# Finding among crystals that contain platinum a crystal with a given formation energy

Which of 12 crystals that contain platinum has a formation energy of -0.1424 eV/atom, within 0.0300 eV/atom? The formation energy is calculated for one candidate at a time with PBEsol in VASP.

For each candidate, the volume per atom is already known from previous calculations and is listed below.

| candidate | structure | volume per atom (Å³) |
|---|---|---|
| Pt4SiGe3 | Pm | 15.9 |
| Fe3Ni4Pt | P4/mmm | 11.4 |
| Ni7PtSi6Ge2 | Pm | 12.6 |
| AuPtGe5Sn3 | P1 | 20.3 |
| NiCu2Pt | C2/m | 12.1 |
| PtRhSi | half-Heusler | 14.6 |
| FeNi2Pt | Pmma | 12.0 |
| Pt3IrSi2Ge2 | Pm | 15.3 |
| Co2Ni5Pt | Cmmm | 11.1 |
| HfPtGe | half-Heusler | 18.9 |
| CoNi2Pt3 | C2/m | 13.0 |
| YNbPt2 | Amm2 | 18.8 |

Earlier results for crystals that contain platinum show that those with a larger volume per atom mostly have a lower formation energy. The next candidate is chosen with this in mind.

Starting with Ni7PtSi6Ge2, the calculated formation energy is -0.5518 eV/atom. Because the value is too low, the search turns to Co2Ni5Pt, which has a smaller volume per atom (11.1 Å³). The calculation gives -0.0121 eV/atom. From the last two points, a straight line predicts a volume per atom of roughly 11.5 Å³. The nearest remaining crystal is Fe3Ni4Pt, with 11.4 Å³. It yields -0.0882 eV/atom. The last result exceeds the target, so FeNi2Pt is calculated next, with a larger volume per atom of 12.0 Å³. It gives -0.1299 eV/atom. This value matches -0.1424 eV/atom within the tolerance, so this crystal is the one that was looked for.